Using LDA in Quantum ESPRESSO, we work through 10 crystals that contain calcium, one at a time, in search of a maximum atomic spin moment of 2.4 μB within 0.1 μB.

The following table shows the volume per atom of each candidate, taken from earlier calculations.

\begin{tabular}{lr}
\hline
candidate & volume per atom (Å³) \\
\hline
CaVPbO4 (I4mm) & 12.11 \\
CaFeO3 (cubic perovskite) & 9.89 \\
Sr2CaRu3O9 (Cmmm) & 11.46 \\
CaCdNi4O8 (F-43m) & 10.54 \\
Ca2TiMnO6 (P4/mmm) & 10.50 \\
CaTaCo5Ni5 (Cmm2) & 11.96 \\
BaCaVO4 (I4mm) & 12.78 \\
Ca2FeCoO6 (Fm-3m) & 9.81 \\
CaZrCo5Ni5 (Cmm2) & 12.29 \\
CaHfCo5Ni5 (Cmm2) & 12.21 \\
\hline
\end{tabular}

Among crystals that contain calcium, a larger volume per atom mostly goes with a smaller maximum atomic spin moment, according to earlier results. The search uses this to pick the next candidate. The first candidate is CaCdNi4O8, and its maximum atomic spin moment comes out as 0.6 μB. The result is too low. A smaller volume per atom points to Ca2FeCoO6, with 9.81 Å³, and the calculation gives 2.4 μB. This crystal meets the target of 2.4 μB, and the search stops.